We have 8 crystals of space group Fm-3m that contain fluorine and want one whose lattice parameter a is 9.797 Å, give or take 0.060 Å. The lattice parameter a is calculated with optB88-vdW in CP2K 2026.2, one candidate at a time.

For guidance we have the mean atomic mass of all candidates, as follows:

```
candidate  mean atomic mass (u)
K2NaScF6                     26
Cs2SBrF6                     49
Cs2TeBrF6                    59
LuYF6                        47
K2NaRhF6                     32
Cs2SeBrF6                    54
K2NaInF6                     33
K2NaAlF6                     24
```

We lean on earlier results for crystals of space group Fm-3m that contain fluorine, in which a higher mean atomic mass mostly goes together with a larger lattice parameter a.

1. The search opens with K2NaRhF6. Its lattice parameter a is 8.360 Å.
2. Too low. Going to a higher mean atomic mass, we tried Cs2TeBrF6 (59 u) and got 9.943 Å.
3. From the last two points, a straight line suggests a mean atomic mass of about 57 u. We picked Cs2SeBrF6, the closest remaining candidate at 54 u, and got 9.604 Å.

The search ends here without a match. Going by the results so far and the rule that guided the search, the crystal we want should have a mean atomic mass between 54 u and 59 u, but none of the untried candidates falls in that range. The closest result came from Cs2TeBrF6, at 9.943 Å.